## Choosing among crystals that contain nitrogen by their maximum zone-centre phonon frequencies without LO shift

We search 14 crystals that contain nitrogen for a maximum zone-centre phonon frequency without LO shift of 334 cm⁻¹, allowing 10 cm⁻¹. The candidates are calculated one after another with PBEsol, using VASP. Earlier calculations give the mean nearest-neighbour distance of each candidate, as listed in the table below.

\begin{tabular}{lrr}
\hline
candidate & structure & mean nearest-neighbour distance (Å) \\
\hline
Sc5InN6 & P-6m2 & 2.1391 \\
LaIn2N3 & P-3m1 & 2.4081 \\
Si2N2O & Cmc2\_1 & 1.6706 \\
TaMoN2 & P-6m2 & 2.1729 \\
Li6I3N & P-3m1 & 2.4565 \\
HfVCN & P4/mmm & 2.1405 \\
Zr3CN2 & P-3m1 & 2.2841 \\
TiNbN & P3m1 & 2.1042 \\
MgMoN2 & P6\_3/mmc & 2.1179 \\
GeSn2N4 & R3m & 2.0154 \\
LuSc3N & Pm-3m & 2.4665 \\
TiVN2 & Pmm2 & 2.0661 \\
Sc3AlN4 & R-3m & 2.1761 \\
ScAl2InN4 & P-42m & 1.9677 \\
\hline
\end{tabular}

In crystals that contain nitrogen, as earlier results show, the maximum zone-centre phonon frequency without LO shift is mostly lower where the mean nearest-neighbour distance is larger. This points to which candidate to take.

We begin with TiNbN. Its maximum zone-centre phonon frequency without LO shift comes out as 571 cm⁻¹. Since the value is too high, we choose LaIn2N3, whose mean nearest-neighbour distance is larger, at 2.4081 Å. Its result is 523 cm⁻¹. The value exceeds the target, which points to a crystal with a larger mean nearest-neighbour distance. LuSc3N has 2.4665 Å, and its calculation gives 332 cm⁻¹. Since this result lies within the tolerance, this crystal is the one sought.